At which strain along [11-20] under uniaxial stress does the transverse strain of Sc4InN5 (R-3m) come to -0.16 %, within 0.03 %? The following runs with PBEsol in VASP 6.6.1 settle this. Runs are limited to -1.5, -0.75, +0.75 and +1.5 %, and no other setting can be chosen.

At +1.5 %, the first calculation gives -0.30 %. So far the result is too low, and a crystal that is stretched in one direction usually shrinks across it. The search therefore moves to -0.75 %, on the side that corrects this, and obtains 0.16 %.

From a straight line through the last two points, the target should lie near +0.82 %. The nearest setting we can use is +0.75 %, and it gives -0.15 %. The result is within the tolerance, which ends the search.